## Search over pressure for a target density of LiZnSb (P6_3mc)

Search over pressure for LiZnSb (P6_3mc). Target density: 5.506 g/cm³ within 0.030 g/cm³. Each run is an r2SCAN+rVV10 calculation in VASP. The choice is limited to 0, 1.5, 3 and 6 GPa. Runs at other settings are not possible.

Starting point: 6 GPa. Result: 5.892 g/cm³. Pressure raises the density. The value so far is too high. So 1.5 GPa is tried next. It gives 5.514 g/cm³. The target was 5.506 g/cm³. This result is within the tolerance. No further runs are needed.